Which of 15 crystals that contain lithium has a band gap of 2.833 eV, within 0.200 eV? We calculate the band gap for one candidate at a time, with PBEsol in Quantum ESPRESSO 7.5.

Here is the formation energy of each candidate, as known from earlier calculations.

| candidate | formation energy (eV/atom) |
|---|---|
| SrLi2Nb2O7 (I4/mmm) | -2.7701 |
| LiAg3Se2 (C2/m) | -0.3095 |
| CaLiAlCu (F-43m) | -0.0087 |
| Li2ZrN2 (P-3m1) | -1.2633 |
| Li2Ge2O5 (Ccc2) | -1.9124 |
| LiTa2InN4 (I-4m2) | -0.7255 |
| Li2VNiS4 (C2/m) | -0.9267 |
| LiCu7O4 (C2/m) | -0.5681 |
| KLiMoO4 (Cm) | -2.0843 |
| Li2O (rutile) | -1.8200 |
| LiMgAlF6 (P312) | -3.4329 |
| Li7AgO4 (P2/m) | -1.4188 |
| NaLiS2 (P-3m1) | -0.8741 |
| LiInSe (P4/mmm) | -0.4817 |
| Cs2LiInCl6 (Fm-3m) | -1.7349 |

For crystals that contain lithium, earlier results link the two properties: when the formation energy is higher, the band gap is mostly smaller. We choose candidates with this in mind.

1. NaLiS2 goes first. It gives 1.085 eV.
2. The result lies below the target. The next candidate needs a lower formation energy. We take Cs2LiInCl6 (-1.7349 eV/atom) and get 2.850 eV.

This crystal fits the target of 2.833 eV. We end the search here.